**Searching crystals that contain zirconium for a target mean nearest-neighbour distance**

This search goes through 10 crystals that contain zirconium looking for a mean nearest-neighbour distance of 2.05 Å within 0.03 Å. The mean nearest-neighbour distance of each candidate comes from a separate MS0 calculation in VASP.

The following table gives the mean atomic mass of each candidate, known before the search starts.

| candidate | structure | mean atomic mass (u) |
|---|---|---|
| CaZrPI | R3m | 72.29 |
| Zr3HfO8 | I-42m | 48.35 |
| ZrTiO4 | I-4m2 | 33.85 |
| Zr2GaC | P6_3/mmc | 66.05 |
| LuZrN2 | R-3m | 73.55 |
| ZrS | P4/nmm | 61.64 |
| BaZrPI | R3m | 96.61 |
| ZrS | NiAs type | 61.64 |
| Ba2ZrPbO6 | Fm-3m | 66.91 |
| ZrC | rock salt | 51.62 |

Among crystals that contain zirconium, a higher mean atomic mass has mostly gone with a larger mean nearest-neighbour distance in earlier results, and the search uses this to choose candidates.

To begin, we calculate ZrC and obtain 2.35 Å. The result is above the target. Next is ZrTiO4, whose mean atomic mass is lower at 33.85 u, and it comes out at 1.99 Å. Below target. Going to a higher mean atomic mass, we calculate Zr3HfO8 (48.35 u) and get 2.05 Å. This crystal meets the target within the tolerance. The search took three runs in total.